Which of 15 crystals that contain vanadium has a formation energy of -0.264 eV/atom, within 0.040 eV/atom? Candidates are calculated one at a time with MACE-MPA-0 using MACE. Earlier calculations give the mean nearest-neighbour distance for every candidate. They are listed here.

```
candidate,structure,mean nearest-neighbour distance (Å)
TaNb3VN5,Cm,2.17
VCo2,CdI2 type,2.49
VW3Si4Ge4,Imm2,2.60
NbVSiC,P4/mmm,2.29
ZrTiV2Co4Si4,Pm,2.37
VCo2NiSi2,Pmn2_1,2.30
Ta2Nb2VC5,R3m,2.20
HfVN2,P4/mmm,2.18
VSiGe,P4mm,2.58
VZnAs,C2,2.52
TaVB4,Pmma,1.94
NbVC2,P4/mmm,2.17
VMnFe4,P-6m2,2.43
VWAs2,P-3m1,2.50
Ta2VMn,P2/m,2.63
```

For crystals that contain vanadium, earlier data link mean nearest-neighbour distance and formation energy. A larger mean nearest-neighbour distance mostly comes with a higher formation energy. The search follows this link.

Candidate one is VW3Si4Ge4. Its calculated formation energy is -0.188 eV/atom. The value is too high. The next crystal, VSiGe, has a smaller mean nearest-neighbour distance of 2.58 Å. The result is -0.256 eV/atom. The search is complete after two runs. This crystal meets the target.